### Adjustment of pressure toward a set volume per atom for Na6CS (Pmmm)

The volume per atom of Na6CS (Pmmm) was to be brought to 24.09 Å³, within 0.20 Å³, by choosing the pressure. Each run used PBEsol in GPAW. Runs were possible only at 0, 1.5, 3 and 4.5 GPa.

Run 1 was made at 3 GPa and gave 23.38 Å³. The last value came out too low. As pressure lowers the volume per atom, the appropriate side was clear, and 0 GPa produced 26.27 Å³. Since the results at 0 GPa and 3 GPa bracketed the target, 1.5 GPa was tried next and gave 24.62 Å³. Between 1.5 GPa and 3 GPa, adjacent among the available settings, the result passed through 24.09 Å³. Neither run was within the tolerance, however. The best was 1.5 GPa (24.62 Å³). Linear interpolation placed the target at roughly 2.1 GPa.